The question is at which share of Al replaced by Ge the distance to the site's neighbours of Al6Ni3PtRu2 (P4/mmm) reaches 2.845 Å, within 0.004 Å. Calculations with MACE-MPA-0 in MACE 0.3.16 answer it. The only settings that can be computed are 0, 4.17, 8.33 and 16.67 %.

The search starts at 0 %. The result is 2.761 Å. The first run was made at a setting at one end of the range, and its value was too low, so only settings on one side remain. The next run therefore uses 4.17 %, which gives 2.792 Å. By a linear estimate, the target lies at about 11.3 %. We take the nearest available setting, 8.33 %. The result is 2.794 Å. The last step moved toward the target but fell short. So the next setting is 16.67 %, further along. The result is 2.845 Å. This is within the tolerance of the target. The search stops here.

The following table collects every run described so far. The rows follow the order of the calculations.

```
share replaced (%)  mean distance to neighbours (Å)
0                                             2.761
4.17                                          2.792
8.33                                          2.794
16.67                                         2.845
```